Which biaxial strain in the (001) plane gives GeSn3O8 (Pmmm) the wanted volume per atom

For GeSn3O8 (Pmmm), the biaxial strain in the (001) plane is sought that brings the volume per atom to 11.644 Å³, within 0.020 Å³, using PET-OMat-S calculations in UPET 0.3.1. The accessible settings are limited to -1.5, -1, -0.5 and 0 %.

At 0 %, the first run yields 11.947 Å³. It is known that stretching a crystal usually gives it more volume. The value so far is too high, so the search continues with −0.5 %, which yields 11.844 Å³. A straight line through the two latest results meets the target near −1.47 %, so the next run uses −1.5 % and gives 11.644 Å³. The result lies close enough to 11.644 Å³, within the tolerance, and the search is complete.